Problem: find the strain along [0001] under uniaxial stress at which the volume per atom of InAlN2 (R-3m) reaches 10.812 Å³ within 0.009 Å³. The volume per atom is calculated with PET-OMat-S in UPET. Only the settings 0, +0.75, +1.5 and +2.25 % can be computed.

At +2.25 % the calculation yields 10.877 Å³.

It is known that stretching a crystal usually gives it more volume. With the present value too high, the next run uses +0.75 % and gives 10.754 Å³.

A straight line through the last two runs reaches the target at about +1.46 %. The nearest available setting is +1.5 %, which gives 10.814 Å³.

The tolerance is met, and no further runs are needed. The search took three runs.